Ba2ZrSnO6 (Fm-3m): pressure needed for a given minimum direct gap

Looking for the pressure that gives Ba2ZrSnO6 (Fm-3m) a minimum direct gap of 7.15 eV (within 0.01 eV). Using HISS in the unnamed plane-wave code. Structures were relaxed beforehand with a different method, r2SCAN. Settings are limited to 0, 1.5, 3 and 4.5 GPa. Other values cannot be run.

Started at 0 GPa. Result: 6.92 eV. The first run used the setting at one end of the range. Its value was too low. Only settings on one side are left, so 1.5 GPa is next. It gives 7.05 eV.

A line through the last two points hits the target near 2.7 GPa. Closest option is 3 GPa. Got 7.12 eV. Still short of target. Pushed on to 4.5 GPa. Result is 7.15 eV. Target met. 4.5 GPa gives 7.15 eV. Total: four runs.

The runs above, listed in order:

| pressure (GPa) | minimum direct gap (eV) |
|---|---|
| 0 | 6.92 |
| 1.5 | 7.05 |
| 3 | 7.12 |
| 4.5 | 7.15 |